At which strain along [1-100] under uniaxial stress does the density of NbSbTe4 (P-6m2) come to 7.241 g/cm³? The tolerance is 0.005 g/cm³. Runs are done with PBE+D3(BJ) in VASP 6.6.1. The choice is limited to -1.2, 0, +1.2 and +2.4 %. Runs at other settings are not possible.

At 0 %, the first calculation gives 7.264 g/cm³. Stretching a crystal usually lowers its density. The value so far is too high. So +2.4 % is tried next. It gives 7.216 g/cm³.

The last two points on a straight line give about +1.2 % for the target. The run goes to +1.2 %, the nearest option, and gives 7.244 g/cm³. The value is within the tolerance. The target was 7.241 g/cm³. Runs made: three runs.